# Searching among crystals of space group R3m for a given minimum direct gap

Which of 11 crystals of space group R3m has a minimum direct gap of 0.814 eV, within 0.100 eV? The minimum direct gap is calculated with PBE in Quantum ESPRESSO 7.5, one candidate at a time.

For every candidate, the mean nearest-neighbour distance is already available from previous calculations and is listed below.

| candidate | mean nearest-neighbour distance (Å) |
|---|---|
| VGaC2 | 1.9143 |
| RbClO3 | 1.8178 |
| BaZrHfSnO6 | 2.1693 |
| MgZnS2 | 2.3827 |
| Ga5As2P3 | 2.4072 |
| YAlN2 | 2.0042 |
| CsLiNb2O6 | 1.9856 |
| V2MnCoBi2 | 2.4981 |
| Al2In5As3P4 | 2.5379 |
| Si3Ge7 | 2.4314 |
| SrMgTeSe | 2.9743 |

In earlier results for crystals of space group R3m, mean nearest-neighbour distances and minimum direct gaps mostly move in opposite directions: a larger mean nearest-neighbour distance, a smaller minimum direct gap. The selection follows this trend.

Starting with Al2In5As3P4, the minimum direct gap comes out at 0.240 eV.

Too low, so next comes a crystal with a smaller mean nearest-neighbour distance: Si3Ge7, at 2.4314 Å. It gives 0.395 eV.

From the last two results, a linear estimate puts the target near a mean nearest-neighbour distance of 2.1435 Å. The next candidate is therefore BaZrHfSnO6, with 2.1693 Å. It gives 3.354 eV.

A straight line through the last two results gives a target mean nearest-neighbour distance of about 2.3943 Å. MgZnS2, at 2.3827 Å, is the closest one left and yields 2.366 eV.

The value exceeds the target, so the next candidate has a larger mean nearest-neighbour distance. Ga5As2P3, at 2.4072 Å, gives 0.790 eV.

This crystal matches the target value 0.814 eV, so the search stops after five runs.